Among 9 films that contain molybdenum, a crystal with a surface energy of 3.59 J/m² is sought, with a tolerance of 0.05 J/m². Each candidate is calculated in turn, using PET-MAD-S 1.6 in UPET. The mean nearest-neighbour distance of each candidate is known from earlier calculations. The following table lists these values.

| candidate | crystal structure | film | mean nearest-neighbour distance (Å) |
|---|---|---|---|
| NbMo5(010) | Cmmm | 4.5 Å | 2.5664 |
| Ru3Mo(0001) | P6_3/mmc | 6.5 Å | 2.6008 |
| TiMo(100) | Cmmm | 9.4 Å | 2.6114 |
| WMo(100) | Cmmm | 6.3 Å | 2.5976 |
| W5Mo(010) | Cmmm | 4.5 Å | 2.6075 |
| Ta2Nb2Mo2C3(001) | C2/m | 14.0 Å | 2.1323 |
| HfMoN2(11-20) | P-6m2 | 5.4 Å | 2.1142 |
| TaWMo(100) | Fmm2 | 4.8 Å | 2.6309 |
| W2Mo(110) | Cmme | 5.1 Å | 2.5104 |

Among films that contain molybdenum, a larger mean nearest-neighbour distance mostly goes with a higher surface energy, as earlier results show. The search uses this to choose the next candidate. The search starts with TiMo(100), which gives 2.70 J/m². A result that is too low calls for a larger mean nearest-neighbour distance. The candidate TaWMo(100) has 2.6309 Å. It yields 3.62 J/m². This value is within the tolerance. The search thus ends after two runs with this crystal.